**Screening films with (001) faces that contain palladium by their surface energy**

Calculations with EAM in LAMMPS are used to identify which of 15 films with (001) faces that contain palladium reaches a surface energy of 1.64 J/m², within 0.03 J/m², by taking the candidates one at a time. From earlier calculations, we know the mean nearest-neighbour distance of each candidate. The values are collected in the table below.

| candidate | crystal structure | film | mean nearest-neighbour distance (Å) |
|---|---|---|---|
| FeCo2Pd2(001) | C2/m | 10.4 Å | 2.51 |
| AuPd2(001) | Cmcm | 5.9 Å | 2.72 |
| NiPd(001) | Pmmn | 5.4 Å | 2.52 |
| Fe2CoPd(001) | Cmcm | 4.0 Å | 2.45 |
| Ag2Pd(001) | Immm | 17.3 Å | 2.80 |
| Ni2Pd(001) | C2/c | 4.2 Å | 2.51 |
| Au4Pd(001) | C2/m | 6.0 Å | 2.73 |
| NiPd3(001) | C2/c | 8.8 Å | 2.63 |
| Pd2Pt3(001) | C2/m | 8.7 Å | 2.71 |
| Pd3Pt2(001) | Immm | 7.0 Å | 2.67 |
| Ni3Pd2(001) | C2/m | 10.9 Å | 2.51 |
| Pd2Pt(001) | I4/mmm | 11.9 Å | 2.73 |
| Pd(001) | fcc | 13.7 Å | 2.73 |
| AuPd(001) | P2/m | 18.4 Å | 2.78 |
| Au2Pd(001) | I4/mmm | 12.1 Å | 2.78 |

In earlier results for films with (001) faces that contain palladium, a larger mean nearest-neighbour distance has mostly been accompanied by a lower surface energy. We use this trend to decide which of the candidates to examine.

1. Taking Ni2Pd(001) first, we obtain 1.57 J/m².
2. The result falls short of the target. We therefore choose Fe2CoPd(001), with its smaller mean nearest-neighbour distance of 2.45 Å, and the calculation gives 1.65 J/m².

This is within the tolerance around the target of 1.64 J/m², so the crystal sought has been found.